The task is to find, among 12 crystals that contain oxygen, a crystal whose band gap is 4.319 eV to within 0.100 eV. I run G0W0@PBE calculations in VASP 6.6.1 for one candidate after another. The geometries were fixed in advance by a relaxation with PBE, and these calculations used them as they were. The mean atomic mass of each candidate is already known and is listed below.

\begin{tabular}{lrr}
\hline
candidate & structure & mean atomic mass (u) \\
\hline
LaYAl2O6 & P4/mmm & 37.8 \\
ZrSO & P4/nmm & 46.4 \\
Na3BrO & Pm-3m & 33.0 \\
Zr2HfTiO8 & P-42m & 44.7 \\
Mg3ZnO4 & P-43m & 25.3 \\
ZrTiSn2O6 & P4mm & 47.3 \\
SiO2 & P6\_322 & 20.0 \\
Bi2SeO2 & I4/mmm & 105.8 \\
CaTiO3 & Imma & 27.2 \\
TiSiN2O & P2\_1 & 24.0 \\
LaGa2BiO6 & R3 & 58.3 \\
ScGa2InO6 & Cm & 39.5 \\
\hline
\end{tabular}

Among crystals that contain oxygen, a higher mean atomic mass mostly goes with a smaller band gap, as earlier results show. This tells me which candidate to try.

1. For ScGa2InO6, the first crystal I calculate, the result is 3.323 eV.
2. To bring the value up, I go to a crystal with a lower mean atomic mass: CaTiO3 (27.2 u). It gives 3.683 eV.
3. That is too low, so I turn to a crystal with a lower mean atomic mass: SiO2, whose mean atomic mass is 20.0 u. It gives 8.575 eV.
4. A linear estimate based on the last two results points to a mean atomic mass of about 26.3 u. With 25.3 u, Mg3ZnO4 is the closest candidate left. It gives 4.382 eV.

So this is the crystal the search was after, and I stop here.